## Biaxial strain in the (001) plane required for a target volume per atom in HfO2 (rutile)

At which biaxial strain in the (001) plane does the volume per atom of HfO2 (rutile) come to 12.794 Å³, within 0.030 Å³? Calculations with PET-MAD-S 1.6+D3(BJ) in UPET are used to answer this. Only the following settings can be computed: -2, -1, 0, +1 and +2 %.

At 0 %, the first calculation gives 12.455 Å³.

The value so far is too low. Since stretching a crystal usually gives it more volume, the next setting is +2 %, which gives 12.792 Å³.

This run is within the tolerance. No further settings are tried.